# A target band gap: choosing among crystals of space group Cm

The task: among 9 crystals of space group Cm, find one with a band gap of 4.56 eV, within 0.10 eV. Each candidate takes a PBE0 calculation in the unnamed plane-wave code, run one after another. The crystal structures were relaxed beforehand with another method, PBEsol.

We already have the mean atomic mass for all of them, as listed below.

| candidate | mean atomic mass (u) |
|---|---|
| HfTi3O8 | 37.51 |
| In7AsP6 | 76.04 |
| YSc2Al3N6 | 28.65 |
| Hg3SeS2 | 124.14 |
| MgZnO2 | 30.42 |
| Ga7AsP6 | 53.49 |
| Al7AsP6 | 32.12 |
| Sc2GaInSiO8 | 33.12 |
| ZnHgPb2S4 | 101.08 |

Earlier results for crystals of space group Cm show that those with a higher mean atomic mass mostly have a smaller band gap. We use this to guide the choice. The first candidate is HfTi3O8, with a band gap of 4.26 eV. Too low. We pick a crystal with a lower mean atomic mass, MgZnO2 (30.42 u), and get 4.38 eV. That is too low, so the next crystal should have a lower mean atomic mass: YSc2Al3N6, with 28.65 u. It gives 4.57 eV. So this is the crystal we wanted, found after three runs.